## Searching crystals of three elements for a wanted volume per atom

Among 13 crystals of three elements, I searched for one with a volume per atom of 13.19 Å³, to within 0.60 Å³, calculating candidates one by one with r2SCAN+rVV10 in VASP 6.6.1.

I already have the mean atomic mass for all candidates, as follows.

| candidate | mean atomic mass (u) |
|---|---|
| TiTaSi2 (P4/mmm) | 71.25 |
| In2Ge2Te5 (P-3m1) | 112.54 |
| Mo3SnTe8 (P-6m2) | 118.95 |
| MgSiAs2 (I-42d) | 50.56 |
| NiPSe3 (R-3) | 65.32 |
| Mo4Te7Se (Cm) | 113.00 |
| NiPtSi2 (P4mm) | 77.49 |
| ReSeS (R3m) | 99.08 |
| InAlN2 (P4/mmm) | 42.45 |
| LaAgO3 (P6_3cm) | 58.96 |
| CdSn3O4 (Amm2) | 66.57 |
| SrCuO2 (P4/mmm) | 45.79 |
| Al2GaAs3 (Imm2) | 58.08 |

For crystals of three elements, earlier results suggest that the volume per atom is mostly larger when the mean atomic mass is higher. I pick the next candidate with this in mind.

I start with NiPSe3, which gives 21.42 Å³. The result is too high. Next is InAlN2, whose mean atomic mass is lower at 42.45 u, and it gives 10.69 Å³. Drawing a straight line through the two most recent results, the target corresponds to a mean atomic mass of roughly 47.78 u. Of the candidates left, SrCuO2 (45.79 u) is nearest, and its result is 13.09 Å³. This is the crystal I was looking for.